For NaLi5P2 (P3m1), we search for the biaxial strain in the (0001) plane that gives a band gap of 0.909 eV within 0.008 eV. The runs use LDA in ABINIT. Before these calculations, all structures had been relaxed with PBEsol. Calculations are available only at -2, -1, 0, +1 and +2 %.

The first run, at 0 %, gives 0.832 eV. The result is too low. To find the direction, we run at +1 % and obtain 0.873 eV. A linear estimate from the last two runs gives about +1.9 %. We run at +2 %, the closest setting, and obtain 0.911 eV. The target is reached within the tolerance. In total, three runs were made.

The runs are summarized below in the order performed.

```
strain (%)  band gap (eV)
0                   0.832
1                   0.873
2                   0.911
```